Let me now determine at which thickness of a film with (001) faces the electron affinity of CsCl (rock salt) equals 1.568 eV to within 0.006 eV. I calculate it with rVV10, running VASP. For the structures I relied on a prior relaxation with PBE, a separate method from the one behind these numbers. I can only run the calculation at 3.5, 7.1, 10.6 and 14.2 Å, so I will restrict the search to these settings.

The first run, at 3.5 Å, gives 1.455 eV. Since the first run sat at the edge of the range and fell short, I can only move in one direction. I take 7.1 Å and obtain 1.463 eV.

The last step went the right way but not far enough, so I go on to 10.6 Å. This gives 1.542 eV. That moved in the right direction, though not far enough. The next run is at 14.2 Å, further on, and gives 1.567 eV. This is near enough to 1.568 eV, and the search is finished.